The task is to find, among 11 crystals that contain tin, one with a longitudinal speed of sound of 6.3 km/s within 0.1 km/s. Candidates are calculated one after another using SevenNet-0 in SevenNet.

The table below lists the volume per atom of every candidate, taken from earlier calculations.

\begin{tabular}{lr}
\hline
candidate & volume per atom (Å³) \\
\hline
GeSn2Pb (Pmm2) & 35.39 \\
Ge5SnPb4 (I-4m2) & 33.09 \\
Si4GeSn2 (R3m) & 24.41 \\
Mg2Sn (antifluorite) & 26.38 \\
SnS (rock salt) & 25.02 \\
Hf2GeSnO8 (Pmmn) & 11.98 \\
Si2Ge3Sn (I-4m2) & 24.10 \\
Cu4SiSnO8 (C2/m) & 10.90 \\
VSn3TeS7 (R3m) & 24.23 \\
CuAuSn8 (C222) & 25.46 \\
HgSnTeSe (Ima2) & 29.97 \\
\hline
\end{tabular}

In earlier results for crystals that contain tin, crystals with a larger volume per atom have usually had a lower longitudinal speed of sound. The search makes use of this trend. First, Si2Ge3Sn is calculated, giving a longitudinal speed of sound of 4.3 km/s. Since the value is too low, we try Hf2GeSnO8, whose volume per atom is smaller at 11.98 Å³. The result is 6.2 km/s. That is within the tolerance, so the search ends here after two runs.